Calculations with FLEUR MaX-R8.1 at the PBEsol level are used to find the shear strain between [11-20] and [0001] at which InP (wurtzite) has a band gap of 0.572 eV ± 0.004 eV. All structures had been relaxed beforehand using HSE06. No runs are provided outside the set 0, +1.5, +3 and +4.5 %.

The first run, at +4.5 %, gives 0.486 eV.

Result of the first run, at an extreme setting: too low. Settings on one side are therefore excluded, and +3 % is run next. It gives 0.524 eV.

The last two runs, joined by a straight line, give an estimate of +1.1 %. At +1.5 %, the nearest setting available, the result is 0.555 eV.

From the last two points, a straight line predicts the target at about +0.7 %. Running at 0 %, the nearest available value, gives 0.570 eV.

The result matches 0.572 eV within the tolerance. The search ends after four runs.